**Target in-plane stress of GeTe (R3m): scan in biaxial strain in the (0001) plane**

At which biaxial strain in the (0001) plane does GeTe (R3m) reach an in-plane stress of −1.79 GPa, within 0.20 GPa? This is determined by calculations with PBEsol in GPAW. The data set contains runs at -1.6, -0.8, +0.8 and +1.6 % and at no other settings.

At +0.8 %, the first calculation yields 0.81 GPa. The current value is too high. Since more stretching needs more tensile stress, the next setting is −0.8 %, which gives −0.84 GPa. A linear estimate based on the last two runs gives −1.72 %. The closest available setting is −1.6 %. It yields −1.73 GPa. The result matches −1.79 GPa within the tolerance. The search ends after three runs.